Which of the crystals that contain indium has the wanted maximum zone-centre phonon frequency without LO shift

Target: a maximum zone-centre phonon frequency without LO shift of 296.33 cm⁻¹, within 2.00 cm⁻¹. Candidates: 8 crystals that contain indium. Each is calculated in turn with PBE+D3(BJ), using GPAW.

Each candidate's mean atomic mass, known in advance, is given below.

```
candidate          mean atomic mass (u)
GaIn3Te4 (P3m1)                   115.6
Ga3InTeSe3 (P3m1)                  86.1
InS (P6_3/mmc)                     73.4
In2SbP (P3m1)                      95.6
Ga3InSe4 (P3m1)                    80.0
GaInAs2 (R3m)                      83.6
Ga3InS4 (P3m1)                     56.5
Ga3InTe4 (P3m1)                   104.3
```

The choice uses a trend from earlier results for crystals that contain indium: where the mean atomic mass is higher, the maximum zone-centre phonon frequency without LO shift is mostly lower.

The first candidate is Ga3InS4. Its maximum zone-centre phonon frequency without LO shift comes out as 355.95 cm⁻¹. The result is above the target. A higher mean atomic mass is needed, so Ga3InTeSe3 (86.1 u) comes next and gives 295.14 cm⁻¹. The search is over: this is the crystal sought. Total: two runs.